### Finding the strain along [001] under uniaxial stress that gives LuF3 (ReO3 type) a chosen mean nearest-neighbour distance

For LuF3 (ReO3 type), the task is to find the strain along [001] under uniaxial stress at which the mean nearest-neighbour distance equals 2.124 Å to within 0.001 Å. The runs below are r2SCAN+D4 calculations done in VASP. Keep in mind that the settings are fixed in advance. Only -1.2, 0, +1.2 and +2.4 % can be used.

A first calculation at 0 % yields 2.137 Å. We know that stretching a crystal usually moves its atoms apart. With the current value too high, this points to −1.2 % as the next setting, which gives 2.125 Å. This meets the tolerance, and the search finishes.